The aim is to find the biaxial strain in the (001) plane that gives Si3SnO8 (C2) a volume per atom of 17.02 Å³, to within 0.07 Å³. Runs with PBEsol in VASP settle the question. Runs are available only at the following settings: 0, +1.5, +3 and +4.5 %.

The first run, at 0 %, gives 15.63 Å³. Going to +1.5 % is the natural next step, because the value is too low and stretching a crystal usually gives it more volume. The run at +1.5 % gives 16.10 Å³. A linear estimate from the last two runs points to about +4.4 %. The run is made at +4.5 %, the nearest available setting, and yields 17.00 Å³. The result lies within the tolerance, and the search is finished.